### Screening crystals of space group I-42m by minimum direct gap

To find which of 10 crystals of space group I-42m reaches a minimum direct gap of 1.12 eV (within 0.10 eV), I calculated candidates one after the other using revPBE in GPAW. Relaxation of the structures was done earlier, with PBE.

Below is the mean atomic mass of each candidate, which was known beforehand.

| candidate | mean atomic mass (u) |
|---|---|
| Be3HgO4 | 36.5 |
| LaLuAl2O6 | 46.4 |
| LuYAl2O6 | 41.4 |
| ZnBe3O4 | 19.6 |
| NaLaSn2O6 | 49.5 |
| KLaSn2O6 | 51.1 |
| LiLaSn2O6 | 47.9 |
| MgBe3O4 | 14.4 |
| Be3CdO4 | 25.4 |
| Zr3HfS8 | 59.1 |

Among crystals of space group I-42m, a higher mean atomic mass has mostly gone with a smaller minimum direct gap in earlier results. That steered which candidate I picked next.

I started with ZnBe3O4, which gave 4.34 eV. Since the result was too high, I moved to a crystal with a higher mean atomic mass, NaLaSn2O6 (49.5 u), and got 1.79 eV. Drawing a straight line through the last two points suggests a mean atomic mass of roughly 57.4 u. The closest remaining candidate is Zr3HfS8, at 59.1 u, which gave 1.11 eV. That matches the target of 1.12 eV, so the search among the crystals ended here after three runs.